At which pressure does the lattice parameter a of ZrHfCo4Si4 (Cmmm) reach 5.245 Å, within 0.004 Å? To answer this, we ran PBE calculations in GPAW. We only have calculations at 0, 2.5, 5 and 10 GPa, so those are the settings to choose from.

The first run, at 0 GPa, gives 5.290 Å. The value so far is too high. Since pressure usually shortens the lattice parameters, the next setting to try is 2.5 GPa, which gives 5.267 Å.

Drawing a straight line through the last two results puts the target near 4.9 GPa. The nearest setting we can use is 5 GPa, with a result of 5.245 Å. That result is within the tolerance, which ends the search.